**Finding the strain along [001] under uniaxial stress that gives CuSbS2 (Pnma) the wanted minimum direct gap**

So, for CuSbS2 (Pnma), we're looking for the strain along [001] under uniaxial stress where the minimum direct gap comes out at 0.930 eV, within 0.005 eV. Each run is a PBEsol calculation in the unnamed code. The runs available to us cover -1, -0.5, 0, +0.5 and +1 %, and nothing in between.

The first run, at 0 %, gives 0.919 eV. This falls short of the target. One result alone doesn't tell us which way to go, so a second run at −1 % follows and gives 0.869 eV. That step went the wrong way, so we go to the other side, +1 %, and get 0.973 eV. The results at 0 % and +1 % straddle the target. Going to +0.5 %, between them, we get 0.944 eV. Neither 0 % nor +0.5 % gets within the tolerance, even though 0.930 eV lies between their results and they are neighbouring settings. So no setting fits. 0 % is the nearer one at 0.919 eV, and a straight-line estimate gives about +0.22 %.